The search described here concerns the strain along [110] under uniaxial stress at which the volume per atom of ZrCu (CsCl type) attains 16.809 Å³, allowing a deviation of 0.008 Å³. It relies on calculations with EAM, run in LAMMPS. Results can be obtained at -1, -0.5, 0, +0.5 and +1 %, and at no other settings.

At 0 %, the first run produces a value of 16.728 Å³.

It is known that stretching a crystal usually gives it more volume. As the value at this stage is too low, the search proceeds to +0.5 %, which gives 16.766 Å³.

According to a linear estimate from the last two runs, the target lies at about +1.07 %. The calculation is carried out at +1 %, the nearest available setting, and produces 16.805 Å³.

At +1 %, the calculation gives 16.805 Å³, which meets the target. This completes the search after three runs.

The table that follows lists each run in the order in which it was made.

```
strain (%),volume per atom (Å³)
0,16.728
0.5,16.766
1,16.805
```